**Selection from crystals that contain aluminium by shear modulus**

Which of 15 crystals that contain aluminium has a shear modulus of 32 GPa, within 4 GPa? The shear modulus is calculated with PBEsol in Quantum ESPRESSO 7.5, one candidate at a time.

The formation energy of each candidate is known from earlier calculations and is listed below.

```
candidate	structure	formation energy (eV/atom)
Sc4Al3Ru	Im-3m	-0.50
TiAl2	fluorite	0.27
Al4P3N	Amm2	-0.59
Al2Ru	Fddd	-0.69
Al3SbAsP	P3m1	-0.32
Al3SbAs2	P3m1	-0.30
ScAlIn2N4	Cmmm	-0.66
Al3InSb2As2	Pmm2	-0.21
Sc2AlInN4	P3m1	-1.21
TiAl2Ru3	P4/mmm	-0.69
HgAl2Se4	I-4	-0.66
Sc3AlN4	Imm2	-1.75
ZrAlAu	half-Heusler	-0.59
ScAl2N3	I-4m2	-1.49
NbAlO4	P2_12_12	-2.84
```

In earlier results for crystals that contain aluminium, the shear modulus is mostly lower when the formation energy is higher. This relation is used to select the next candidate.

The calculation for Al4P3N, chosen first, gives a shear modulus of 50 GPa. Too high. Moving to a higher formation energy, the next candidate is Al3InSb2As2 (-0.21 eV/atom), with a result of 30 GPa. This crystal therefore meets the criterion, and the search stops after two runs.